Finding the right biaxial strain in the (0001) plane for a chosen volume per atom in ScGaN2 (R-3m)

Our target is a volume per atom of 10.349 Å³ for ScGaN2 (R-3m), within 0.010 Å³, and the setting to vary is the biaxial strain in the (0001) plane. Each run is a PBEsol calculation in Quantum ESPRESSO. Any answer has to come from a short list, since runs are available at -0.5, 0, +0.5 and +1 % and nowhere in between.

At −0.5 %, the starting point, the result is 10.188 Å³. At this point the value is too low. It is well established that stretching a crystal usually gives it more volume, so 0 % is the sensible next step. It gives 10.265 Å³. Drawing a straight line through the two most recent results puts the target near +0.55 %. We run at +0.5 %, the closest setting on offer, and get 10.343 Å³. This falls within the tolerance of the target, and the search ends after three runs.